Looking for the biaxial strain in the (100) plane that gives In2Ni3Bi2 (C2/m) the wanted density of states near the Fermi level

Goal for In2Ni3Bi2 (C2/m): find the biaxial strain in the (100) plane at which its density of states near the Fermi level reaches 0.51 states/eV per atom, within 0.01 states/eV per atom. We calculate this with r2SCAN in GPAW. The available settings are limited to 0, +1.5, +3 and +4.5 %, and the answer must be sought among these.

At 0 % the first run comes out at 0.48 states/eV per atom. First run was at the edge of the available settings, and the value fell short. That leaves only settings on one side to try. Running +1.5 % next: 0.51 states/eV per atom. This falls within the tolerance of the target, and the search ends after two runs.